### Which share of Hf replaced by Zr gives HfWN2 (P-6) the wanted density

The aim is the share of Hf replaced by Zr at which the density of HfWN2 (P-6) comes to 12.98 g/cm³, within 0.20 g/cm³. The runs use PBE in CP2K. No setting other than 0, 33.3, 66.7 and 100 % can be run.

The search starts at 0 %, which gives 14.07 g/cm³. The opening run, at an extreme setting, gave too high a value. That leaves settings on a single side. Next is 66.7 %, with a result of 11.81 g/cm³.

Drawing a straight line through the last two points puts the target near 32 %. At 33.3 %, the nearest available setting, the value is 12.91 g/cm³. That result meets the target of 12.98 g/cm³ within the tolerance. The search stops after three runs.

The table gives every run from this text, in order of execution.

| share replaced (%) | density (g/cm³) |
|---|---|
| 0 | 14.07 |
| 66.7 | 11.81 |
| 33.3 | 12.91 |